# Finding the biaxial strain in the (0001) plane that gives Zn2Cd2SeS3 (P3m1) the wanted density

We look for the biaxial strain in the (0001) plane that gives Zn2Cd2SeS3 (P3m1) a density of 4.80 g/cm³, within 0.02 g/cm³, using PET-OMAD-S calculations in UPET 0.3.1. Keep in mind that calculations are possible at -3, -1.5, 0, +1.5 and +3 % only.

We start at 0 % and obtain 4.86 g/cm³.

So far the result is too high, and it is known that stretching a crystal usually lowers its density. The search therefore continues with +1.5 % and obtains 4.77 g/cm³.

Between the neighbouring settings 0 % and +1.5 %, the results bracket 4.80 g/cm³, yet both miss the tolerance. Of the two, +1.5 % comes closest with 4.77 g/cm³. Interpolating linearly, the target would be reached near +1.0 %.